### Screening crystals of space group R3m for a given minimum direct gap

Which of these 9 crystals of space group R3m comes to a minimum direct gap of 0.238 eV, within 0.050 eV? Each is calculated in turn with PBE+D3(BJ) using SIESTA. Below, the mean atomic mass is listed for each candidate. These values are already known.

| candidate | mean atomic mass (u) |
|---|---|
| AgGaS2 | 60.4 |
| In2SeS | 85.2 |
| Cd2PI | 95.7 |
| AlGa4As5 | 68.0 |
| In2BrN | 80.9 |
| CdZnS2 | 60.5 |
| Sb2Te2Se | 115.5 |
| GaAlSb2 | 85.1 |
| Al2SeS | 41.2 |

Among crystals of space group R3m, a higher mean atomic mass has mostly gone with a smaller minimum direct gap in earlier results, and the search uses this.

For GaAlSb2, calculated first, the result is 0.408 eV. Since the value exceeds the target, In2SeS follows, with a higher mean atomic mass of 85.2 u. It yields 0.413 eV. Against the rule of thumb, In2SeS lies further from the target. Other factors than the mean atomic mass play a part, and we go on. To lower the result, we choose Cd2PI, whose mean atomic mass of 95.7 u is higher. The calculation gives 0.239 eV. The search stops here, since this crystal meets the requirement. It took three runs.